# Which biaxial strain in the (0001) plane gives MoSeS (P-6m2) the wanted minimum direct gap

The minimum direct gap of MoSeS (P-6m2) should come to 0.74 eV, within 0.03 eV. The question is which biaxial strain in the (0001) plane achieves this, and GLLB-SC calculations in GPAW settle it. These calculations start from structures relaxed with PBE+D3(BJ). The calculations could be run only at 0, +1, +2 and +3 %.

The first run, at 0 %, gives 1.11 eV. The first result, from an end of the range, was too high. All remaining settings lie on one side of it. The next choice is +2 %. That run returns 0.75 eV. This meets the target closely enough, and the search ends.